Which share of Te replaced by Se gives Te (Pm-3m) a lattice parameter a of 2.913 Å, within 0.020 Å? Runs with PBE+D3 in CP2K are used to find it. Runs are available only at 0, 25, 62.5, 75 and 100 %.

The first setting is 100 %. It gives 2.815 Å. The starting setting was the most extreme one available. Its value fell short of the target. Settings on the far side do not exist, so the search moved the other way. With 75 %, the value is 2.915 Å. No further runs are needed. The tolerance is met.